Using MACE with MACE-MPA-0, I went through 13 crystals of space group Immm one at a time to find one with a bulk modulus of 85 GPa, within 9 GPa. The table lists the volume per atom of each candidate, known from previous calculations.

```
candidate	volume per atom (Å³)
YSc2N3	12.70
TaNbRu2O8	11.65
Ti2TaRuO8	11.16
ZrHf2SnO8	12.89
Ni2Pd	12.54
Ir3SnO8	11.53
Ba2Sn3	36.12
TaBi2SbO8	14.68
Al2InFe3Co6	12.22
Ti2MoN3	9.69
HfTa4C5	11.38
PdRh2	14.52
Mg3Zn2Se5	20.22
```

Guide for the choice: in earlier results for crystals of space group Immm, those with a larger volume per atom mostly have a lower bulk modulus.

Ba2Sn3 goes first and comes out at 29 GPa. Too low. Going to a smaller volume per atom, I picked Mg3Zn2Se5 (20.22 Å³), which gives 65 GPa. The last two results, joined by a straight line, point to a volume per atom of about 11.39 Å³. Among the candidates left, HfTa4C5 is nearest, with 11.38 Å³, and gives 362 GPa. Too high. Going to a larger volume per atom, I picked TaBi2SbO8 (14.68 Å³), which gives 149 GPa. Nothing found after four runs. The goal was 85 GPa, and the results point to a volume per atom somewhere between 14.68 Å³ and 20.22 Å³. No candidate left to try sits in that range. The nearest value came from Mg3Zn2Se5, with 65 GPa.